Among 16 crystals that contain antimony, one with a minimum direct gap of 1.8 eV within 0.1 eV is the goal. We compute the minimum direct gap candidate by candidate with PBEsol in VASP 6.6.1.

The following table reports the volume per atom of each candidate as known from earlier calculations.

```
candidate,volume per atom (Å³)
Li7SbO6 (R3),9.3
Cs3Sb (Fm-3m),46.2
TaBi2SbO8 (P2/c),15.7
ZnSiSbAs (I2_12_12_1),24.2
AlPb2SbO6 (P4/mmm),12.1
NaSb3H2O9 (P-1),13.1
LaMg2SbO6 (R-3),12.9
Al8Sb4As3P (C2),25.5
BaSrMg4Sb4 (P2/m),30.8
Ag6SbPS6 (R3),20.8
Mg4Sb2O (I4/mmm),19.1
Al3Sb2As (Imm2),27.1
Sn2Sb2O7 (P2_1/c),19.0
InSbSe3 (Cc),27.4
LaSc2SbO6 (R32),12.9
Al4SbAs2P (Amm2),23.8
```

The choice follows a trend from earlier results for crystals that contain antimony: those with a larger volume per atom mostly have a smaller minimum direct gap.

The first candidate is InSbSe3, and its minimum direct gap is 1.0 eV.

Too low, so we pick a crystal with a smaller volume per atom. The choice is Ag6SbPS6, at 20.8 Å³, which gives 1.5 eV.

The linear estimate from the two latest results points to a volume per atom near 16.8 Å³. The closest remaining candidate is TaBi2SbO8, at 15.7 Å³, which yields 2.6 eV.

From the last two results, a linear estimate places the target at a volume per atom of about 19.4 Å³. We choose Mg4Sb2O, whose volume per atom of 19.1 Å³ is nearest, and obtain 0.8 eV.

The last two results, joined by a straight line, reach the target at a volume per atom of about 17.2 Å³. Next comes Sn2Sb2O7, the closest left at 19.0 Å³, which gives 1.8 eV.

This crystal fits the target of 1.8 eV, and the search concludes after five runs in total.